This search looks for the pressure that gives Ni6Cu2PdSn3 (P-3m1) a density of 9.810 g/cm³, within 0.020 g/cm³. All runs use PET-MAD-S 1.6 in UPET. Only a fixed set of settings is available for runs, namely 0, 1.5, 3, 4.5 and 6 GPa.

The first run, at 1.5 GPa, gives 9.923 g/cm³. We know that pressure raises the density. With the current value too high, that points toward 0 GPa, which comes out at 9.824 g/cm³. The target of 9.810 g/cm³ is met within the tolerance, and the search ends here.